Locating a target density of states near the Fermi level among crystals that contain iridium

Using rSCAN in VASP 6.6.1, candidates from 8 crystals that contain iridium are calculated one after another to find a density of states near the Fermi level of 0.240 states/eV per atom, within 0.030 states/eV per atom.

Already known for all candidates, the mean atomic mass is listed below.

| candidate | mean atomic mass (u) |
|---|---|
| Ni2PtIrSi2Ge2 (Pm) | 88.26 |
| LiIn2Ir (Heusler) | 107.20 |
| IrMo (CsCl type) | 144.09 |
| LaIrGe3 (I4mm) | 109.80 |
| PdIrGe (P4/nmm) | 123.76 |
| CuPtIrRu (P4mm) | 137.98 |
| IrWO5 (Amm2) | 65.15 |
| IrS2 (rutile) | 85.45 |

Earlier results for crystals that contain iridium show that those with a higher mean atomic mass mostly have a higher density of states near the Fermi level, and this guides the choice. The search opens with LiIn2Ir, which gives 0.348 states/eV per atom. Since the result is above the target, the next candidate has a lower mean atomic mass. The choice is Ni2PtIrSi2Ge2 (88.26 u), which gives 0.240 states/eV per atom. That value lies close enough to 0.240 states/eV per atom, and this crystal ends the search after two runs.